For SrF2 (fluorite), the aim is a band gap of 9.56 eV, within 0.04 eV. The pressure is varied, and each setting is calculated with HSE06@PBE in GPAW 26.7.0. Before these calculations, all structures had been relaxed with PBEsol. Calculations are available only at 0, 3, 6 and 12 GPa.

A first run at 12 GPa gives 9.87 eV. The opening run, at an outermost setting, returned a value above the target. All remaining candidates lie on one side of it. The search continues with 6 GPa, which gives 9.54 eV.

With this value the target is reached within the tolerance. The search is complete. Between the runs, the value would equal 9.56 eV at roughly 6.36 GPa.